Finding the biaxial strain in the (001) plane at which Sr2NbRuO6 (I4/m) reaches a set in-plane stress

Goal: an in-plane stress of 2.2 GPa for Sr2NbRuO6 (I4/m), within 0.5 GPa, by adjusting the biaxial strain in the (001) plane. All runs use PBEsol in VASP. The available settings are -1.5, -0.75, +0.75 and +1.5 %. I cannot run the calculation at any other value.

My first run is at +1.5 % and gives 4.9 GPa. At this point the result was too high. It is known that more stretching needs more tensile stress, so the next run used +0.75 % and gave 2.4 GPa. The search is complete after two runs, as the result falls within the tolerance.